**How to set the pressure so that Mg2ZnO3 (Pmmm) reaches a chosen lattice parameter a**

To find the pressure that brings the lattice parameter a of Mg2ZnO3 (Pmmm) to 2.996 Å (within 0.002 Å), I ran a series of MACE-MPA-0 calculations with MACE 0.3.16. The choice is limited to 0, 1.5, 3, 4.5 and 6 GPa, so any answer has to be one of those.

A first calculation at 0 GPa comes out at 3.030 Å. At this point the result is too high. The physics helps here: pressure usually shortens the lattice parameters. So 3 GPa is the sensible next step, and it returns 3.012 Å.

A straight line through the last two runs reaches the target at about 5.7 GPa. The nearest available setting is 6 GPa, which gives 2.995 Å. The result is within the tolerance around the target, which ends the search after three runs.